Our aim is a mean nearest-neighbour distance of 2.4912 Å for Cd3SeS2 (P3m1), within 0.0020 Å, by choosing the biaxial strain in the (10-10) plane. We find the right setting through Stillinger-Weber calculations done with LAMMPS 22 Jul 2025. Only the following settings can be computed: -3, -2, -1 and 0 %.

We begin at 0 %, which gives 2.5391 Å. The result is too high. Physics helps with the next choice here: stretching a crystal usually moves its atoms apart. Following this, we move to -2 %, which gives 2.5063 Å. Fitting a straight line to the last two points, we expect the target at roughly -2.9 %. The closest available choice, -3 %, yields 2.4899 Å. That lies close enough to the target of 2.4912 Å, and the search is complete after three runs.